Take InP (zinc blende). Which share of P replaced by Sb gives it a density of 5.619 g/cm³, to within 0.050 g/cm³? We'll find out by running PET-MAD-S 1.6 in UPET 0.3.1. We can't pick any setting we like. We can run at 0, 25, 50, 75 and 100 %, and only there.

Let's begin at 25 %. We get 5.026 g/cm³.

We're below the target. Which way to move? One run can't say. So we try 0 %, and get 4.706 g/cm³.

The straight line through the last two results reaches the target near 71 %. So next is 75 %, the closest we have. That gives 5.473 g/cm³.

Draw a straight line through the last two runs. It hits the target at about 89 %. The nearest setting we can use is 100 %. There we get 5.616 g/cm³.

That is close enough to 5.619 g/cm³. The search is done after four runs.